For RbSrBr3 (cubic perovskite), the uniaxial strain along y is sought at which the volume per atom comes to 43.0 Å³, within 0.1 Å³. Each run is a calculation with PBE in the unnamed code. The set of settings at which calculations were possible is limited to -0.41, 0, +1.18 and +1.92 %.

The first calculation, at 0 %, gives 43.2 Å³.

Given that the present result is too high, and given that stretching a crystal usually gives it more volume, the appropriate next setting is -0.41 %. It gives 43.0 Å³. With 43.0 Å³ at -0.41 %, the target of 43.0 Å³ is reached within the tolerance after two runs in total.